I want to find which of the 10 crystals that contain titanium reaches an elastic constant C12 of 24.40 GPa, within 0.80 GPa. To answer this I calculate one candidate at a time with PBE+D3(BJ) in GPAW. Earlier calculations give the mean nearest-neighbour distance for each candidate, as follows.

| candidate | mean nearest-neighbour distance (Å) |
|---|---|
| HfTiS4 (P-3m1) | 2.481 |
| Ti2SeS3 (P3m1) | 2.431 |
| TiSn2SeS5 (P3m1) | 2.538 |
| TiPBr (P3m1) | 2.485 |
| TiSnS4 (P-3m1) | 2.497 |
| TiPbI6 (R3) | 2.814 |
| TiS2 (Fd-3m) | 2.412 |
| TiPbBr6 (R3) | 2.582 |
| TiAsCl (P3m1) | 2.501 |
| ZrTiSe2S2 (P3m1) | 2.527 |

Earlier results for crystals that contain titanium show that those with a larger mean nearest-neighbour distance mostly have a lower elastic constant C12. This relation guides the choice among the candidates.

For TiPbI6, the first candidate, I get 9.13 GPa. The value lies below the target, which points to a smaller mean nearest-neighbour distance. The next candidate is TiPbBr6, with 2.582 Å, and it yields 12.82 GPa. Since the result is below the target, I picked a crystal with a smaller mean nearest-neighbour distance: Ti2SeS3, at 2.431 Å. It gives 27.78 GPa. A straight line through the last two results puts the target at a mean nearest-neighbour distance of about 2.465 Å. Of the remaining candidates, HfTiS4 comes nearest (2.481 Å), and it gives 28.17 GPa. This is against the rule of thumb: HfTiS4 lies further from the target than before. Other factors besides mean nearest-neighbour distance play a part, so I keep searching. Since the result is above the target, I picked a crystal with a larger mean nearest-neighbour distance: ZrTiSe2S2, at 2.527 Å. It gives 23.91 GPa. This is the crystal I was looking for, so the search ends here.